### Tuning the band gap of Sr2TaBiO6 (Pmm2) through the pressure

For Sr2TaBiO6 (Pmm2), the pressure is to be found at which the band gap comes to 1.421 eV, with a tolerance of 0.010 eV. The runs are done with LDA in SIESTA. Only the settings 0, 2, 4 and 6 GPa can be used for the runs.

A starting run at 0 GPa yields 1.705 eV. Too high a value was returned by the first run, made at an extreme setting. This left settings on a single side, of which 4 GPa was taken next. It gave 1.525 eV.

A straight line through the last two runs reaches the target at about 6.3 GPa. The nearest available setting, 6 GPa, gives 1.426 eV. With this, the target of 1.421 eV is met within the tolerance, and the search is ended.